The aim was to find the pressure at which the mean nearest-neighbour distance of NaF (rock salt) reached 2.2933 Å, within 0.0040 Å. This was done with r2SCAN calculations in VASP. Runs were possible at 0, 3, 6 and 9 GPa and at no intermediate or further settings.

At 6 GPa, the first run gave 2.2227 Å.

Because pressure usually brings the atoms closer together, and the value obtained so far was too low, the appropriate next setting was 0 GPa. It gave 2.2910 Å.

The search was therefore finished, having reached 2.2933 Å within the tolerance.